For WTeS (P-6m2), I'm looking for the biaxial strain in the (0001) plane that gives a volume per atom of 20.33 Å³ ± 0.07 Å³, using LDA in SIESTA. For this check, the available settings are -2.4, -1.2, 0, +1.2 and +2.4 %, so the answer has to come from one of those.

Starting point +2.4 %, result 21.07 Å³.

The value so far is too high. Since stretching a crystal usually gives it more volume, the next run goes to +1.2 %, which gives 20.73 Å³.

Drawing a straight line through the last two results puts the target near -0.2 %. I ran the nearest setting, 0 %, and got 20.36 Å³.

That is within the tolerance, so the search stops here.

A summary of each run follows, listed in the order it was done.

| strain (%) | volume per atom (Å³) |
|---|---|
| 2.4 | 21.07 |
| 1.2 | 20.73 |
| 0 | 20.36 |